Finding the pressure at which the lattice parameter c of V2O3 (R-3m) is 7.8802 Å, within 0.0800 Å, took several PET-OMAD-S calculations in UPET, which I describe below. I should add that I can only run the calculations at 0, 2, 4 and 8 GPa and at nothing in between.

To begin with I tried 2 GPa, which gave 8.2490 Å.

Since the value was too high and pressure usually shortens the lattice parameters, the sensible next step was 8 GPa. It gave 7.0910 Å.

Drawing a straight line through the last two results puts the target at roughly 3.9 GPa. The closest setting I could use was 4 GPa, and there the result was 7.8377 Å.

Since this lies within the tolerance, the search was complete after three runs.